This entry follows a search through 11 crystals that contain zinc for a bulk modulus of 49.73 GPa, within 5.00 GPa. Each candidate is calculated in turn with vdW-DF-cx, using SIESTA 5.4.2.

Earlier calculations give the mean nearest-neighbour distance of each candidate, listed below.

```
candidate,mean nearest-neighbour distance (Å)
ZnO (wurtzite),1.984
Zn4TeSe3 (P-43m),2.510
Zn2IN (P3m1),2.154
CdZnS2 (P3m1),2.399
ZnCoO2 (P-6m2),1.962
MgZn4Se2S3 (R3m),2.390
CaZnTe2 (R-3m),2.977
ZnGeN2 (R3m),1.893
Zn2NiCu (Pmmm),2.511
ZnO (zinc blende),1.986
MgZnSe2 (R-3m),2.700
```

Since earlier results for crystals that contain zinc show a larger mean nearest-neighbour distance mostly going with a lower bulk modulus, the search follows that pattern when choosing candidates.

1. We start with CdZnS2, which gives 68.01 GPa.
2. The result is above the target, so the next candidate should have a larger mean nearest-neighbour distance. Zn2NiCu, with 2.511 Å, comes out at 151.11 GPa.
3. That went the wrong way: Zn2NiCu is further from the target, which shows that the mean nearest-neighbour distance doesn't decide everything. We carry on. Since that is too high, we pick CaZnTe2, whose mean nearest-neighbour distance is larger at 2.977 Å. Its result is 51.20 GPa.

This is the crystal the search was after, found after three runs.